For Rb5ICl4 (P4/mmm), we are looking for the pressure that gives a lattice parameter c of 4.17 Å within 0.01 Å. Each run is a PBE calculation in GPAW. Only 0, 0.5, 1 and 1.5 GPa are open to us as settings for the runs.

Starting from 0 GPa, we get 4.21 Å. So far the result is too high. Since pressure usually shortens the lattice parameters, we moved to 0.5 GPa next, and that gave 4.17 Å. With that inside the tolerance, we can stop. The search used two runs altogether.